The question was which of 12 crystals of space group P4/mmm comes to a volume per atom of 11.7 Å³, within 0.3 Å³. I calculated the volume per atom one candidate at a time with SevenNet-0 in SevenNet 0.13.0.

For every candidate the mean atomic mass was already available, as the table below shows.

| candidate | mean atomic mass (u) |
|---|---|
| TaCo2Ir | 122.76 |
| Sr3HfSn2O9 | 54.85 |
| Pb2TeSe | 155.24 |
| CoPd | 82.68 |
| Al3NiRu2 | 56.96 |
| NbSnPb2O6 | 72.20 |
| Y3InP2N2 | 58.94 |
| FePd6Pt | 111.18 |
| TaNbAg2O6 | 58.56 |
| NiPt | 126.89 |
| ZrNbV2N4 | 42.76 |
| Co5Si3Ge2 | 52.42 |

Earlier results for crystals of space group P4/mmm show that those with a higher mean atomic mass mostly have a larger volume per atom, and I used this to guide the choice.

To begin with I took ZrNbV2N4, which gave 10.4 Å³.

That is too low, so next I took a crystal with a higher mean atomic mass: Co5Si3Ge2, whose mean atomic mass is 52.42 u. It gave 11.5 Å³.

That makes this crystal the one being looked for, and the search stops here.